The share of F replaced by H is sought at which CaF2 (fluorite) has an onset of strong absorption of 7.028 eV, with a tolerance of 0.600 eV. Calculations with r2SCAN+rVV10 in VASP 6.6.1 decide the question. Crystal structures were relaxed beforehand with HSE06. Calculations are available only at the following settings: 0, 37.5, 50, 87.5 and 100 %.

The first run, at 37.5 %, gives 5.660 eV. The value falls short of the target, and the direction of the dependence is not yet known. A second run at 50 % gives 5.465 eV. Wrong direction. Next run at 0 %, on the opposite side: 8.806 eV. The search ends without a setting within the tolerance. The neighbouring settings 0 % and 37.5 % give results on either side of 7.028 eV. The nearest result is that of 37.5 %, 5.660 eV. A straight line between the two results gives the target at approximately 21 %.